The aim of this part is to find the pressure at which the band gap of AlAgO2 (P6_3/mmc) reaches 1.59 eV, to within 0.01 eV, using PBEsol calculations in FLEUR. Only the settings 0, 2, 4 and 8 GPa were available for the runs.

The first run, at 0 GPa, gives 1.56 eV. A value below the target was obtained in the first run, which used a setting at one end of the range. The search is therefore continued on the one remaining side, with 4 GPa. The result is 1.62 eV.

According to a straight line through the last two points, the target lies at about 2.0 GPa. The nearest setting that can be used is 2 GPa, which gives 1.59 eV. As this falls within the allowed deviation from 1.59 eV, the search stopped here, having taken three runs in total.